## Finding the biaxial strain in the (001) plane at which Si7Sn (Amm2) reaches a wanted density

Using VASP with LAK, we search for the biaxial strain in the (001) plane at which the density of Si7Sn (Amm2) equals 3.001 g/cm³, allowing 0.008 g/cm³. Runs can be performed at -2, -1, 0, +1 and +2 %, but not at any intermediate setting.

We start at +1 %, which gives 2.909 g/cm³. Given that stretching a crystal usually lowers its density, we step from a result that is too low to -1 %. There we find 2.987 g/cm³.

Not far enough yet. Continuing to -2 % gives 3.027 g/cm³. No available setting meets the tolerance. The neighbours -2 % and -1 % bracket the target of 3.001 g/cm³, and -1 % comes closest at 2.987 g/cm³. Linear interpolation puts the target near -1.3 %.